We look for the pressure that brings the density of PdS (P4_2/m) to 6.7 g/cm³, allowing a deviation of 0.1 g/cm³. The runs are MACE-MPA-0 calculations carried out in MACE. Here the available settings are 0, 3, 6 and 12 GPa, and results exist for no others.

A first calculation at 0 GPa yields 6.4 g/cm³. The result up to now is too low. It is known that pressure raises the density, so the setting should be changed in that sense, and we therefore try 6 GPa, obtaining 6.7 g/cm³. With this result inside the tolerance, the search is finished.